## Selecting from crystals of space group I4mm by mean nearest-neighbour distance

This entry identifies which of 13 crystals of space group I4mm has a mean nearest-neighbour distance of 2.74 Å, within 0.03 Å. It calculates the mean nearest-neighbour distance for one candidate at a time with PBEsol in VASP. For every candidate, the mean atomic mass is already known and appears in the table.

\begin{tabular}{lr}
\hline
candidate & mean atomic mass (u) \\
\hline
ZrMoO5 & 38.2 \\
LaMgScO4 & 38.9 \\
Ta4Se3SN4 & 87.4 \\
InNiCu & 79.0 \\
Ti2NbC2N & 37.8 \\
WSiSe5 & 86.7 \\
CoNiRuSi6 & 43.0 \\
NbW2Si5Ge & 74.8 \\
LaInRh2Sb & 116.3 \\
Fe2Ni2Ru & 66.0 \\
Sc3GaInN5 & 38.9 \\
CuAgSn & 96.7 \\
LuScGaN3 & 55.3 \\
\hline
\end{tabular}

Among crystals of space group I4mm, a higher mean atomic mass mostly goes with a larger mean nearest-neighbour distance, according to earlier results. The search uses this to choose candidates.

Starting with Fe2Ni2Ru, the search obtains 2.49 Å.

The value is too low, so Ta4Se3SN4, with a higher mean atomic mass of 87.4 u, comes next and gives 2.32 Å.

Ta4Se3SN4 moves the result away from the target, which shows that the mean atomic mass alone does not decide the outcome. Since the value lies below the target, the search picks LaInRh2Sb, whose mean atomic mass of 116.3 u is higher. It gives 2.74 Å.

With this match, the search concludes after three runs.